**Screening of crystals of space group P3m1 that contain platinum for a target elastic constant C33**

Which of 13 crystals of space group P3m1 that contain platinum has an elastic constant C33 of 314.0 GPa within 9.0 GPa? To answer this, the elastic constant C33 was calculated candidate by candidate using SevenNet-l3i5 in SevenNet. The table below lists the formation energy of each candidate as known from earlier calculations.

```
candidate    formation energy (eV/atom)
Al5Ni2Cu2Pt                       −0.51
Fe3Co10Pt                          0.08
CoCuPt                             0.03
FeNiPt                             0.14
Al5NiPt4                          −0.74
Ni3PtSiSn                         −0.34
CoPt2W2Si4                        −0.14
NiPt4Ge5                          −0.35
Ni2Pt2SiGe                        −0.44
PtSi5SnC5                          0.01
Ni3PtSiPb                         −0.18
CoNiPt                             0.05
Al3NiPt                           −0.84
```

Within crystals of space group P3m1 that contain platinum, earlier results link a higher formation energy to a higher elastic constant C33 in most cases. The candidates were chosen on this basis.

For Ni3PtSiSn, the first candidate, the calculated elastic constant C33 is 129.2 GPa.

The value lies below the target. FeNiPt, whose formation energy is higher at 0.14 eV/atom, was calculated next and gives 358.4 GPa.

A straight line through the last two points reaches the target at a formation energy of about 0.05 eV/atom. Among the candidates not yet calculated, CoNiPt (0.05 eV/atom) is closest and yields 312.5 GPa.

The result matches the target of 314.0 GPa within the tolerance, so this is the crystal sought.